## Exercise: screening crystals that contain nitrogen by minimum direct gap

We look for a crystal with a minimum direct gap of 1.13 eV, give or take 0.10 eV, among 13 crystals that contain nitrogen. The calculations use PBEsol in VASP and are done for one candidate at a time. The table below lists the volume per atom for each candidate, taken from earlier calculations.

\begin{tabular}{lrr}
\hline
candidate & structure & volume per atom (Å³) \\
\hline
Y5GaN6 & P-6m2 & 15.97 \\
YAlN2 & Pmmn & 11.45 \\
Si4GePbN8 & Pm & 11.88 \\
Al2Ga3N5 & R3m & 11.01 \\
CaZrN2 & R-3m & 13.03 \\
GaSb3N4 & P3m1 & 18.01 \\
SiGe3Sn2N8 & Pm & 13.20 \\
Al2GaInN4 & P-42m & 11.83 \\
Al5InN6 & P2/m & 9.05 \\
Al2BN3 & Immm & 7.38 \\
Sc4GaN5 & I4/m & 10.90 \\
MgWN2 & P6\_3/mmc & 9.64 \\
Cu4BrN & P-43m & 17.29 \\
\hline
\end{tabular}

Among crystals that contain nitrogen, a larger volume per atom mostly goes with a smaller minimum direct gap, according to earlier results. This helps us choose the next candidate. The first candidate is Cu4BrN, and its minimum direct gap comes out as 0.87 eV. The result is below the target. The next candidate should have a smaller volume per atom, so we take Y5GaN6 (15.97 Å³) and obtain 0.98 eV. The linear estimate from the last two results is a volume per atom of about 14.17 Å³. We take SiGe3Sn2N8, whose volume per atom of 13.20 Å³ is nearest, and obtain 1.40 eV. At this point the search stops without a match. From the results so far and the rule that guided the search, the crystal we want should have a volume per atom between 13.20 Å³ and 15.97 Å³, yet none of the untried candidates falls in that range. The closest result came from Y5GaN6, with 0.98 eV.